**Finding the share of Al replaced by In that gives GaAlP2 (Pm) the wanted lattice parameter b**

Goal: the share of Al replaced by In that brings the lattice parameter b of GaAlP2 (Pm) to 3.952 Å, within 0.007 Å. Each run is a calculation with PBEsol in SIESTA. For reference, the settings that can be run are 0, 25, 50, 75 and 100 %. Values in between cannot be computed directly.

The first run, at 25 %, gives 3.914 Å.

That is too low. With one run it is not yet clear which way to go, so a second run is made at 75 %. It gives 3.983 Å.

Linearly, the last two runs point to about 53 %. The run at 50 %, as close as the settings allow, gives 3.950 Å.

The result is within the tolerance, so no further runs are needed. The search took three runs in total.